**Search for a target elastic constant C12 among crystals of space group P-62m that contain silver**

Calculations with PBEsol in the unnamed plane-wave code, made for one candidate at a time, are used to identify which of 10 crystals of space group P-62m that contain silver has an elastic constant C12 of 51.78 GPa, within 2.00 GPa.

Earlier calculations give the volume per atom of each candidate, as listed below.

| candidate | volume per atom (Å³) |
|---|---|
| Ca3Ag3SbP2 | 20.8 |
| YAgSi | 19.3 |
| YAgGe | 19.9 |
| Cs5AgTe3 | 52.3 |
| YMgAg | 22.6 |
| Ca3Ag3AsP2 | 19.6 |
| K5AgTe3 | 42.5 |
| Zr3Al3Ag2Pd | 18.0 |
| Ca3Ag3SbAs2 | 21.6 |
| YAgSn | 22.7 |

Previous results show a trend within crystals of space group P-62m that contain silver: a larger volume per atom mostly goes with a lower elastic constant C12. The search uses this to choose.

Calculation begins with YAgSn, which gives 49.42 GPa. Since the result falls short of the target, the next candidate is Ca3Ag3SbAs2, with a smaller volume per atom of 21.6 Å³. Its result is 35.56 GPa. The result for Ca3Ag3SbAs2 moved away from the target, against the rule of thumb, so the volume per atom is not all that determines the outcome. The search continues. Since the result falls short of the target, the next candidate is YAgSi, with a smaller volume per atom of 19.3 Å³. Its result is 57.50 GPa. The last two results, on a straight line, point to a volume per atom near 19.9 Å³. Among the candidates not yet calculated, YAgGe (19.9 Å³) lies nearest and gives 53.50 GPa. The result matches the target of 51.78 GPa within the tolerance, so this is the crystal that was looked for.